Calculations with PBE+D3(BJ) in GPAW 26.7.0 are used to find at which pressure the volume per atom of ZnSnO2 (P4mm) equals 16.3 Å³, within 0.1 Å³. Calculations are available only at 0, 0.5, 1, 1.5 and 2 GPa.

Starting at 0 GPa, the result is 16.7 Å³. So far the value is too high. It is known that pressure lowers the volume per atom, and this points to 0.5 GPa as the next setting. The calculation there gives 16.3 Å³. The target is reached within the tolerance, and the search finishes here.